Target for TiRu2W (P4/mmm): a Fermi velocity of 4.259 ×10⁵ m/s, within 0.070 ×10⁵ m/s. I vary the biaxial strain in the (001) plane and calculate each setting with PBEsol in GPAW. Runs are possible at -3, -1.5, 0, +1.5 and +3 % only, so I have to work with those points.

The first setting I try is 0 %. Result: 4.426 ×10⁵ m/s. Too high. With a single run I cannot tell the direction, so I make a second run at +1.5 %, which gives 4.073 ×10⁵ m/s. Neither 0 % nor +1.5 % gets within the tolerance of the target, although 4.259 ×10⁵ m/s lies between their results and no setting lies between them. I record 0 % as closest, at 4.426 ×10⁵ m/s. By linear interpolation, 4.259 ×10⁵ m/s would be reached at about +0.7 %.